# Finding the pressure that gives FeCo2Ge (Heusler) a wanted change in volume per atom

For FeCo2Ge (Heusler), we look for the pressure that brings the change in volume per atom to −3.542 %, within 0.200 %. Each setting is calculated with PBE, using GPAW. The available settings are 2.5, 5, 7.5 and 10 GPa. Runs at other values are not possible.

At 2.5 GPa the result is −1.296 %. Next run: 5 GPa, which gives −2.500 %. It was chosen because the first run used a setting at one end of the range and gave too high a value, so all remaining candidates lie on one side. A straight line through the last two runs reaches the target at about 7.2 GPa. The nearest available setting is 7.5 GPa, which gives −3.625 %. This is within the tolerance, so the search stops here.